I looked for the pressure at which the mean nearest-neighbour distance of Cd4SeS3 (Cm) comes to 2.501 Å, within 0.004 Å, using PBE in VASP 6.6.1. Runs are possible only at 0, 2, 4 and 6 GPa.

Run one, at 4 GPa: 2.527 Å. The value so far is too high. Since pressure usually brings the atoms closer together, the next run was 6 GPa, which gave 2.503 Å. That meets the target: at 6 GPa the value is 2.503 Å, after two runs.